### Finding the biaxial strain in the (111) plane that gives C (diamond) the wanted in-plane stress

To find out at which biaxial strain in the (111) plane the in-plane stress of C (diamond) equals -11.10 GPa within 1.00 GPa, a series of r2SCAN+D3(BJ) runs was made in VASP 6.6.1. The available runs cover -1, -0.5, +0.5 and +1 %, and nothing in between or beyond.

A first calculation at +1 % comes out at 12.44 GPa. The value so far is too high. Since more stretching needs more tensile stress, the next setting to try is +0.5 %, which gives 6.37 GPa.

A straight line through the last two runs reaches the target at about -0.94 %. The nearest available setting is -1 %, which gives -13.64 GPa. The target lies between the results at -1 % and +0.5 %, so the next run is at -0.5 %, in between. It gives -6.66 GPa. This search has no setting that works. The target of -11.10 GPa sits between the results for -1 % and -0.5 %, which are next to each other among the available settings, and neither is close enough. Of the two, -1 % comes nearest with -13.64 GPa. A linear interpolation gives about -0.82 % for the target.

To keep track, the runs above are listed again in the table, in the same order in which they were made.

| strain (%) | in-plane stress (GPa) |
|---|---|
| 1 | 12.44 |
| 0.5 | 6.37 |
| -1 | -13.64 |
| -0.5 | -6.66 |